The question is at which strain along [100] under uniaxial stress the density of LuScTa2O8 (Cm) reaches 6.97 g/cm³, within 0.01 g/cm³, and PET-MAD-S 1.6 calculations in UPET are used to find it. The choice is restricted to -3, -2, -1 and 0 %, since those are the only settings at which runs can be made.

A first calculation at 0 % comes out at 6.93 g/cm³. Because stretching a crystal usually lowers its density, a result that is too low points toward -2 %. Running that setting gives 6.99 g/cm³. A linear estimate from the last two results points to roughly -1.3 %. Running at -1 %, the nearest setting to that, gives 6.96 g/cm³. The result is within the tolerance, which ends the search after three runs.